### Search for a target longitudinal speed of sound among crystals that contain palladium

Among 11 crystals that contain palladium, one with a longitudinal speed of sound of 4.218 km/s, to within 0.070 km/s, is sought. Each candidate is calculated in turn with PET-MAD-S 1.6 in UPET 0.3.1. The candidates and their known mean atomic masses are:

```
candidate           mean atomic mass (u)
Cd3Pd (Cu3Au type)                 110.9
LaPd3 (Cu3Au type)                 114.5
AgPdSnSb (P3m1)                    113.7
Pd4SiGe3 (Pm)                       84.0
SrPd2GeAs (I4mm)                    89.6
Cu2PdO4 (I4_1/a)                    42.5
AgPd (P4/mmm)                      107.1
Cs2PdPt2S4 (C2/m)                   99.0
CoPdSeO (R3m)                       65.1
Sr2Au3PdGe4 (C222)                 116.3
Pd2GeSn (Pmn2_1)                   101.0
```

Earlier data on crystals that contain palladium show that the longitudinal speed of sound is mostly lower where the mean atomic mass is higher. This holds for crystals that contain palladium and directs the search. For Cs2PdPt2S4, the first candidate, the longitudinal speed of sound comes out as 2.618 km/s. This is too low, so a crystal with a lower mean atomic mass is next: Cu2PdO4, at 42.5 u. It gives 5.545 km/s. A linear estimate from the last two results gives a mean atomic mass of about 68.1 u. Of the remaining candidates, CoPdSeO (65.1 u) is closest. It yields 5.094 km/s. With the value too high, the next candidate is SrPd2GeAs, with a higher mean atomic mass (89.6 u). It yields 4.080 km/s. A straight line through the last two points suggests a mean atomic mass of about 86.3 u, so Pd4SiGe3, with 84.0 u, is next. It gives 4.702 km/s. Expected range for the mean atomic mass: 84.0 u to 89.6 u, from the results so far and the search rule. Target: 4.218 km/s. No untried candidate falls inside this range. Nearest computed value: 4.080 km/s, for SrPd2GeAs.